## Screening crystals of space group R-3m that contain oxygen for a target elastic constant C13

Worked exercise: from a list of 12 crystals of space group R-3m that contain oxygen, identify one with an elastic constant C13 of 69.3 GPa, give or take 2.0 GPa. The calculations use SevenNet-l3i5 in SevenNet and are done one by one.

From earlier calculations, the formation energy of each candidate is already known, as listed below.

| candidate | formation energy (eV/atom) |
|---|---|
| ScAlSiO | −1.3973 |
| Mg4Cd3O7 | −1.9268 |
| Cu3AuO2 | −0.3246 |
| LiAu3O2 | −0.4713 |
| In2CO | 0.0167 |
| ScAgO2 | −2.2839 |
| Mg2AlGa3O8 | −2.3360 |
| LiCu3O2 | −0.7534 |
| Mg5Zn2O7 | −2.3004 |
| EuAgO2 | −1.7815 |
| Ba3Zr2Nb2O12 | −2.9825 |
| ScAuO2 | −2.2171 |

Previous results for crystals of space group R-3m that contain oxygen suggest that a higher formation energy generally accompanies a lower elastic constant C13. The choice of candidate is guided by this. Starting with ScAgO2, the calculation gives 81.6 GPa. Since the value is too high, we choose EuAgO2, with a higher formation energy of −1.7815 eV/atom, and obtain 69.1 GPa. This is the crystal that meets the target of 69.3 GPa, and we stop after two runs.